At which share of Ga replaced by Al does the formation energy of Ga3InO6 (R3) come to −2.02 eV/atom, within 0.04 eV/atom? The following runs with SevenNet-l3i5 in SevenNet settle this. In this workflow the setting can take the values 0, 33.3, 66.7 and 100 % and nothing in between.

At 100 %, the first calculation gives −2.60 eV/atom. Since the first run already sat at one end of the range and fell short, the search can only continue in one direction. The next run uses 66.7 % and returns −2.31 eV/atom. Fitting a straight line to the last two runs places the target at about 33 %. We take 33.3 %, the nearest available setting, which yields −2.02 eV/atom. Since this is close enough to −2.02 eV/atom, within the tolerance, no further runs are needed. The search took three runs in total.